### Finding the biaxial strain in the (0001) plane that gives AlBN2 (P3m1) a wanted band gap

Here we search for the biaxial strain in the (0001) plane that gives AlBN2 (P3m1) a band gap of 5.13 eV, within 0.03 eV, using HSE06@PBE in GPAW 26.7.0. Before these calculations, the structures had been relaxed with a different method, r2SCAN. Keep in mind that runs can be done at -3, -1.5, 0, +1.5 and +3 % and nowhere in between.

Start with +1.5 %: the result is 5.05 eV. The value is too low. With only one run we cannot yet tell which direction raises it, so a second run follows at 0 %: 4.93 eV. A straight line through the last two runs reaches the target at about +2.5 %. The nearest available setting is +3 %, which gives 5.12 eV. The result is within the tolerance, so no more runs are needed. The search took three runs.

For reference, the table gives every run in the order in which it was done.

| strain (%) | band gap (eV) |
|---|---|
| 1.5 | 5.05 |
| 0 | 4.93 |
| 3 | 5.12 |